# Finding a crystal with a set transverse speed of sound among crystals of three elements

The question for this entry: which of 15 crystals of three elements has a transverse speed of sound of 4.63 km/s, within 0.10 km/s? We calculate the transverse speed of sound with PBEsol in Quantum ESPRESSO, one candidate at a time. From earlier calculations we already know the mean nearest-neighbour distance of every candidate. Here they are:

\begin{tabular}{lrr}
\hline
candidate & structure & mean nearest-neighbour distance (Å) \\
\hline
Na4Br3Cl & Pm-3m & 2.93 \\
Al2CuIr & P4/mmm & 2.56 \\
Cs3RbI4 & Im-3m & 3.87 \\
Zr2TiB6 & R-3m & 2.01 \\
Sc2InN3 & Immm & 2.22 \\
KAg3Cl4 & Pm-3m & 2.81 \\
KNa3I4 & Pm-3m & 3.29 \\
RbYS2 & R-3m & 2.88 \\
ZrTiN2 & P4/mmm & 2.20 \\
Cd3TeS2 & P3m1 & 2.57 \\
Y3AgIr2 & P-3m1 & 2.95 \\
V2RuW & Heusler & 2.60 \\
LaAgF4 & R-3m & 2.39 \\
BaCd3F8 & Pm-3m & 2.39 \\
Ba2ZnN2 & I4/mmm & 2.14 \\
\hline
\end{tabular}

Earlier results tell us that for crystals of three elements, the transverse speed of sound is mostly lower when the mean nearest-neighbour distance is larger. That guides the choice here.

Our first calculation is for Y3AgIr2: 2.08 km/s. The result is below the target. We move to a smaller mean nearest-neighbour distance and pick ZrTiN2 (2.20 Å), which gives 5.17 km/s. Too high. The next candidate is LaAgF4, with a larger mean nearest-neighbour distance of 2.39 Å, and it gives 1.82 km/s. From the two latest results, a straight line gives a mean nearest-neighbour distance of roughly 2.23 Å. Among those left, Sc2InN3 is nearest with 2.22 Å, and its result is 4.64 km/s. That is within the tolerance, so this is the crystal we were looking for.